Search among 9 crystals with the zinc-blende structure for a band gap of 1.82 eV, within 0.10 eV. Method: PBE in SIESTA, one candidate per run. Structures: relaxed with PBEsol prior to these calculations. The mean atomic mass of each candidate is already known:

\begin{tabular}{lr}
\hline
candidate & mean atomic mass (u) \\
\hline
InSb & 118.3 \\
GaSb & 95.7 \\
AlSb & 74.4 \\
AlN & 20.5 \\
SiGe & 50.4 \\
InN & 64.4 \\
SiC & 20.0 \\
GeSn & 95.7 \\
BN & 12.4 \\
\hline
\end{tabular}

Among crystals with the zinc-blende structure, a higher mean atomic mass mostly goes with a smaller band gap, according to earlier results. The search uses this.

Starting with GaSb, the calculation gives 0.17 eV. Below target. SiGe, whose mean atomic mass is lower at 50.4 u, gives 0.62 eV. That is too low. Next comes a crystal with a lower mean atomic mass: AlN, at 20.5 u. It gives 3.30 eV. In total, three runs were made. The wanted mean atomic mass was expected between 20.5 u and 50.4 u, judging by the results and the rule that directed the search. The untried candidates all lie outside this range. The closest result belongs to SiGe: 0.62 eV.